This search looks among 9 crystals that contain sulfur for one whose density is 7.609 g/cm³ within 0.100 g/cm³, calculating candidates one by one with vdW-DF-cx in SIESTA. Each candidate's mean atomic mass, already known, appears in the table below.

\begin{tabular}{lrr}
\hline
candidate & structure & mean atomic mass (u) \\
\hline
Ag3SF2 & Immm & 65.61 \\
Ge2Pb2Se7S & Cm & 95.38 \\
Hg6Se5S & P3m1 & 135.87 \\
Ga3InSe3S & P3m1 & 74.12 \\
TaWS4 & P-3m1 & 82.17 \\
Cd3TeSeS & Cm & 95.98 \\
InS & P6\_3/mmc & 73.44 \\
ZrHf2S6 & R-3 & 71.17 \\
NbWTe3S & P3m1 & 115.27 \\
\hline
\end{tabular}

The choice of candidates was guided by earlier results for crystals that contain sulfur, in which a higher mean atomic mass mostly came with a higher density.

The search starts with ZrHf2S6, for which the density is 5.494 g/cm³.

The value falls short of the target, so the next candidate has a higher mean atomic mass. This is Cd3TeSeS, with 95.98 u, and it gives 5.423 g/cm³.

With Cd3TeSeS, the result moves away from the target despite the rule of thumb, so the mean atomic mass is not the only factor. The search goes on. Since the result lies below the target, we turn to a crystal with a higher mean atomic mass, namely Hg6Se5S (135.87 u), which yields 7.624 g/cm³.

This is the crystal that was sought, and the search ends here.